Goal: a maximum zone-centre phonon frequency without LO shift of 607 cm⁻¹, within 40 cm⁻¹, among 14 crystals of three elements. Method: rev-vdW-DF2 in VASP, applied to one candidate after another. The following table lists the volume per atom of the candidates. All values come from earlier calculations.

```
candidate         volume per atom (Å³)
BSbAs2 (P-3m1)                   19.60
ReSeS (P-3m1)                    18.52
MoTeS (R3m)                      21.02
LaTeCl (P6_3mc)                  33.22
PbTiO3 (P4mm)                    12.78
Sn2AsBr (Pmn2_1)                 29.30
In2SeS (P-6m2)                   28.37
Ge2TeSe (P4/mmm)                 24.73
LiBiO2 (P4mm)                    14.12
SnPbBr6 (P312)                   35.64
WTeS (R3m)                       21.41
B2PN (Amm2)                      12.23
Ge2IN (Pmn2_1)                   21.56
AlB2N3 (R-3c)                    10.32
```

The trend holds within crystals of three elements. Earlier results link a larger volume per atom to a lower maximum zone-centre phonon frequency without LO shift in most cases. So the volume per atom guides the choice.

1. The first candidate is AlB2N3. Its maximum zone-centre phonon frequency without LO shift comes out as 1181 cm⁻¹.
2. The last result is too high. So the next candidate has a larger volume per atom: Ge2IN, at 21.56 Å³. It gives 607 cm⁻¹.

The target was 607 cm⁻¹. This crystal meets it, so the search stops here.